The aim here is to find the biaxial strain in the (001) plane at which the mean nearest-neighbour distance of YNbSiGeS8 (I-4m2) equals 2.226 Å to within 0.001 Å. The calculations use LDA as implemented in VASP 6.6.1. Calculations are available only at -3, -2, -1 and 0 %.

The first run, at 0 %, gives 2.241 Å. So far the value is too high. It is known that stretching a crystal usually moves its atoms apart. The next run accordingly used -1 % and obtained 2.233 Å. A linear estimate from the last two runs places the target near -1.9 %. The closest setting that can be used is -2 %, and it yields 2.226 Å. This satisfies the tolerance around the target 2.226 Å, and the search concludes after three runs.

The table that follows gives each run from the preceding description in chronological order.

```
strain (%)  mean nearest-neighbour distance (Å)
0                                         2.241
-1                                        2.233
-2                                        2.226
```